This entry follows a search through 10 crystals of space group Pm for a band gap of 1.09 eV, within 0.06 eV. Each candidate is calculated in turn with PBE+D3(BJ), using SIESTA.

From earlier calculations, the candidates have the following values of formation energy:

\begin{tabular}{lr}
\hline
candidate & formation energy (eV/atom) \\
\hline
CdHg5S6 & -0.4200 \\
MgZn2CdO4 & -1.6832 \\
ZnHg5S6 & -0.4342 \\
Al3GaIn4Se4S4 & -0.6493 \\
AlInSeS & -0.6613 \\
Zn5Cd3S8 & -0.8672 \\
AlGaIn2Se2S2 & -0.6445 \\
Zn5Cd2HgS8 & -0.8302 \\
Sn4Se3S5 & -0.5035 \\
In8As3P5 & -0.1831 \\
\hline
\end{tabular}

For crystals of space group Pm, earlier results point to a rule: a higher formation energy usually means a smaller band gap. That guides the choice of candidates. First up is Al3GaIn4Se4S4. Its band gap comes out at 1.16 eV. That is too high, so next comes a crystal with a higher formation energy: AlGaIn2Se2S2, at -0.6445 eV/atom. It gives 1.07 eV. That fits, so the search stops with this crystal.